Problem: at which isotropic strain does the band gap of CdGa2Te4 (I-4) reach 1.04 eV, within 0.01 eV? We answer this with calculations using PBEsol in the unnamed plane-wave code. The allowed settings are 0, +0.75, +1.5, +2.25 and +3 %, and no others.

A first calculation at 0 % yields 1.13 eV. The first setting lies at the end of the range. Its value is too high. So the search continues on the one side that is left, with +0.75 %. This gives 1.09 eV. A linear estimate from the last two runs gives about +1.69 %. The nearest setting we can use is +1.5 %. There the value is 1.05 eV. The result agrees with the target 1.04 eV within the tolerance. We stop after three runs.